The aim is to find the share of Cl replaced by I at which KCl (rock salt) attains a band gap of 4.19 eV, to within 0.06 eV. Calculations with PBEsol in VASP provide the answer. We restrict the runs to 0, 25, 50, 75 and 100 %, and no intermediate settings are computed.

The search starts at 0 %, where the result is 5.09 eV. With the first run at the edge of the range and its value too high, every remaining candidate lies on one side. The search turns to 25 % and obtains 4.52 eV.

A straight line through the last two runs reaches the target at about 39 %. The nearest available setting is 50 %, and it gives 4.21 eV. The value now falls within the tolerance, which ends the search after three runs.